This search seeks the biaxial strain in the (11-20) plane for which Mg3FeS8 (R-3) has a density of 3.359 g/cm³, with a tolerance of 0.009 g/cm³. Each run is a PBEsol calculation performed in VASP. Within this study, a crystal can be evaluated at -4.5, -3, -1.5 and 0 % only.

The search begins at 0 %, where the result is 3.172 g/cm³. The result up to this point is too low. Given that stretching a crystal usually lowers its density, the setting -3 % is examined next. It gives 3.295 g/cm³.

Drawing a straight line through the two most recent points, one expects the target at roughly -4.6 %. The run at -4.5 %, the nearest available setting, gives 3.357 g/cm³. With this result inside the tolerance, the search is complete after three runs.